Among 16 point defects in crystals that contain aluminium, a crystal with a substitution energy of 2.326 eV (tolerance 0.300 eV) was sought. Each candidate was calculated in turn with PBEsol in the unnamed plane-wave code. Earlier calculations had given the following values of change in volume per atom for the candidates.

```
candidate   crystal structure                      defect  change in volume (%)
InAlN2                     Cm   C-doped, cell of 36 atoms                 0.767
LiAlO2               P4_12_12  Sn-doped, cell of 32 atoms                 4.344
Al2GaCo3               P4/mmm  Hg-doped, cell of 24 atoms                 2.636
BaAl2O4                P6_322   P-doped, cell of 42 atoms                 5.618
MgAl2O4                spinel  Zn-doped, cell of 56 atoms                 0.825
TiAl4Mo                  Amm2  Ga-doped, cell of 36 atoms                -0.068
AlCuPt2                P4/mmm  Sn-doped, cell of 32 atoms                 1.657
TiAl3              Cu3Au type  Nb-doped, cell of 32 atoms                 0.187
Nb2AlC               P6_3/mmc  Cd-doped, cell of 32 atoms                 1.037
MnAl2FeRh4             P4/mmm  Co-doped, cell of 32 atoms                -0.528
CaAl2Ni3               P6/mmm  Zr-doped, cell of 36 atoms                -1.372
Zn2Al7                  P-31m  Cd-doped, cell of 27 atoms                 1.819
ThAl2Au2               P4/nmm  Ag-doped, cell of 30 atoms                 0.148
Al2Pt            antifluorite  Fe-doped, cell of 48 atoms                -0.699
LaAlO3                   R-3c  Ru-doped, cell of 40 atoms                 1.839
ZnAl2O4                spinel  Co-doped, cell of 28 atoms                -0.034
```

Previous results for point defects in crystals that contain aluminium had shown that a larger change in volume per atom was mostly accompanied by a higher substitution energy, and the next pick was based on this.

The first candidate was Zr-doped CaAl2Ni3, with a substitution energy of -0.148 eV.

Since the value fell short of the target, Nb-doped TiAl3 was chosen for its larger change in volume per atom of 0.187 %. The result was 0.434 eV.

The last two results, joined by a straight line, indicated a change in volume per atom of roughly 5.255 %. The next candidate was P-doped BaAl2O4 (5.618 %), giving 6.860 eV.

A straight-line estimate through the two latest results pointed to a change in volume per atom near 1.786 %. Among the candidates left, Cd-doped Zn2Al7 (1.819 %) was closest. Its result was 0.361 eV.

A straight line through the last two results put the target at a change in volume per atom of about 2.968 %. Of the remaining candidates, Hg-doped Al2GaCo3 came nearest (2.636 %) and gave 2.139 eV.

This crystal satisfied the criterion, and the search was closed.